# ScAl (CsCl type): biaxial strain in the (001) plane required for a given volume per atom

We look for the biaxial strain in the (001) plane at which ScAl (CsCl type) has a volume per atom of 18.645 Å³, within 0.006 Å³. The runs use PBEsol in VASP. Admissible settings: -1.5, -1, -0.5 and 0 %. No intermediate values can be computed.

The first run, at -1.5 %, gives 18.611 Å³. The last result is too low, and stretching a crystal usually gives it more volume. Accordingly, -0.5 % is tried next. It yields 18.688 Å³. Fitting a straight line to the last two runs gives roughly -1.06 %. The closest setting is -1 %, where the value is 18.649 Å³. The deviation from the target 18.645 Å³ is within the tolerance. The search ends here.